At which thickness of a hydrogen-capped film with (110) faces does the minimum direct gap of SiGe (zinc blende) come to 0.831 eV, within 0.030 eV? To answer this, PBE calculations are run in Quantum ESPRESSO 7.5 at several settings. Before these calculations, the structures had been relaxed with a different method, PBEsol. Runs are available only at the following settings: 5.9, 9.8, 13.8 and 17.7 Å.

At 9.8 Å, the first calculation gives 1.086 eV.

The value so far is too high, but one run gives no direction. A second run at 13.8 Å gives 0.926 eV.

The direction was right, and the next run goes further along it, to 17.7 Å. The result there is 0.847 eV.

This value matches 0.831 eV within the tolerance, which ends the search.